Our goal is a density of 2.624 g/cm³ for Li2Se (antifluorite), within 0.009 g/cm³, and the setting we can change is the share of Li replaced by Na. We find it by running PBE calculations in the unnamed plane-wave code. To answer this, we work with a short list of settings: 0, 37.5, 50, 87.5 and 100 %. No other settings can be used for the runs.

We begin at 0 %. This first run gives 2.846 g/cm³. A value that is too high at an extreme setting narrows the search a good deal: only the settings on one side are left. Following this, we move on to 50 %. The calculation gives 2.645 g/cm³.

The last step went the right way but not far enough, so the next run is at 87.5 %, further on. It gives 2.599 g/cm³. Between 50 % and 87.5 % there is no further setting to try, and the target of 2.624 g/cm³ falls between their results. Since neither lies within the tolerance, no setting matches. Of the two, 50 % comes closest, giving 2.645 g/cm³. Joining the two results by a straight line, we would reach the target at about 67 %.